The question is which of 8 crystals that contain scandium has a band gap of 0.73 eV, within 0.02 eV. The band gap is calculated with HSEsol in VASP 6.6.1, for one candidate at a time. These calculations start from structures relaxed with rev-vdW-DF2.

The following table gives the mean atomic mass of every candidate. This property is known in advance.

```
candidate    structure  mean atomic mass (u)
Sc2GeSb2Te7      P-3m1                   108
Sc4GeTe7         P-3m1                    95
ScSnSbTe4          R3m                   114
Sc2SnTe4         I-4m2                   103
ScGeSb3Te7        P3m1                   115
ScNbPb2O6         Pmm2                    65
Sc2GeSb2S7       P-3m1                    53
Sc2Ge2Se5        P-3m1                    70
```

Among crystals that contain scandium, the mean atomic mass and the band gap mostly move in opposite directions. So a higher mean atomic mass points to a smaller band gap. This guides the next choice. The first candidate is ScGeSb3Te7. Its band gap comes out as 0.59 eV. This is too low. So the next candidate should have a lower mean atomic mass. It is ScSnSbTe4, with a mean atomic mass of 114 u. It gives 0.59 eV. The value is too low. So the search moves to a lower mean atomic mass. The next candidate is Sc2GeSb2Te7 (108 u), which gives 0.54 eV. The result for Sc2GeSb2Te7 goes the wrong way. The mean atomic mass is therefore not the only factor. The search continues. Since the value falls short, the next candidate is Sc2SnTe4, whose mean atomic mass of 103 u is lower. The result is 0.72 eV. This crystal fits. Four runs were made in all.